### Searching crystals that contain titanium for a chosen formation energy

In this example, the question is which of 11 crystals that contain titanium has a formation energy of -0.719 eV/atom, within 0.100 eV/atom. We calculate the formation energy for one candidate at a time, using r2SCAN in VASP.

The following table shows the mean atomic mass of each candidate, known in advance.

```
candidate,structure,mean atomic mass (u)
TiAlCoRu,F-43m,58.71
SrTiGaIr,F-43m,99.36
ZrHfTi2Se8,C222,83.10
Ti3Ta2Cu5,P3m1,82.32
Ti6Ta5NbAl12,I4/mmm,67.03
TiO2,Pnma,26.62
HfTiSi3Ge,C2,63.87
Sr2ZrTiO6,P4mm,41.03
TiSiGeO6,P2,27.18
TiGeO3,cubic perovskite,33.70
Ti3ZnCdO8,R3m,34.57
```

What do earlier results for crystals that contain titanium tell us? Mostly, a higher mean atomic mass goes together with a higher formation energy, and we will let this guide the choice.

1. We begin with HfTiSi3Ge. Its calculated formation energy is -0.440 eV/atom.
2. The value lies above the target. A crystal with a lower mean atomic mass is therefore next: Sr2ZrTiO6, whose mean atomic mass is 41.03 u. It gives -3.539 eV/atom.
3. Using a straight line through the two latest results, the estimate is a mean atomic mass of about 61.81 u. Of the candidates left, TiAlCoRu (58.71 u) is closest, and its result is -0.763 eV/atom.

Here we have found the crystal we wanted, after three runs.